We look for the strain along [0001] under uniaxial stress that brings the volume per atom of GaS (R3m) to 21.88 Å³, within 0.03 Å³, using PBE+D3(BJ) calculations in GPAW 26.7.0. Each candidate setting must come from this list: 0, +1.2, +2.4 and +3.6 %.

The search opens at 0 % with a result of 21.67 Å³. The value so far is too low. Since stretching a crystal usually gives it more volume, the next run moves to +2.4 %, which gives 22.12 Å³.

Drawing a straight line through the two latest points puts the target near +1.1 %. At +1.2 %, the nearest setting we can use, the value is 21.89 Å³. This result lies close enough to the target of 21.88 Å³, and the search ends after three runs.